At which strain along [010] under uniaxial stress does the transverse strain of TiSi2GeN4O2 (P1) reach 0.6 %, within 0.1 %? This is answered with MACE-MPA-0 calculations in MACE. Possible runs are restricted to the settings -2.4, -1.2, +1.2 and +2.4 %.

At +1.2 % the result is −0.3 %. Current value: too low. Because a crystal that is stretched in one direction usually shrinks across it, the search moves toward −2.4 %. Result: 0.6 %. That is close enough to the target 0.6 %, and the search ends after two runs.